**Matching a wanted longitudinal speed of sound across crystals of space group I4/mmm**

Which of 15 crystals of space group I4/mmm reaches a longitudinal speed of sound of 9.629 km/s, within 0.100 km/s? To answer this, the longitudinal speed of sound is computed with PBEsol in the unnamed code for one candidate at a time.

Earlier calculations already provide the volume per atom for every candidate, and these values are collected in the following table.

\begin{tabular}{lr}
\hline
candidate & volume per atom (Å³) \\
\hline
YAl4N5 & 9.89 \\
MnCo5Pd2 & 11.85 \\
Zr2HfN3 & 11.66 \\
Fe2NiPd5 & 13.52 \\
Al2NiPt5 & 14.02 \\
LaC2 & 16.48 \\
Hf2Nb2C3 & 13.07 \\
Pt5Rh3 & 14.45 \\
V7Fe & 12.42 \\
BaNbSb2 & 28.91 \\
InCuPd2 & 14.93 \\
Ba2Fe2H2Se2O & 17.97 \\
TaAl3 & 15.58 \\
YSc2InN4 & 12.38 \\
TiMo2 & 15.32 \\
\hline
\end{tabular}

Since, among crystals of space group I4/mmm, the longitudinal speed of sound has mostly been lower where the volume per atom is larger, the workflow takes this into account when choosing the next candidate.

Beginning with YSc2InN4, the workflow obtains a longitudinal speed of sound of 7.752 km/s. With the last result too low, YAl4N5 is chosen next for its smaller volume per atom of 9.89 Å³. Its calculation gives 9.661 km/s. With this value the crystal meets the requirement, and no further candidates need to be calculated.